We ask at which pressure the lattice parameter a of SrZrFe2O6 (P4/mmm) reaches 3.6424 Å within 0.0020 Å, and answer this with LDA calculations in VASP 6.6.1. We compute this quantity only at 0, 3, 6 and 9 GPa.

The first run, at 0 GPa, gives 3.6580 Å.

Because pressure usually shortens the lattice parameters and the present value is too high, we choose 3 GPa as the next setting. It gives 3.6429 Å.

This run satisfies the tolerance and completes the search.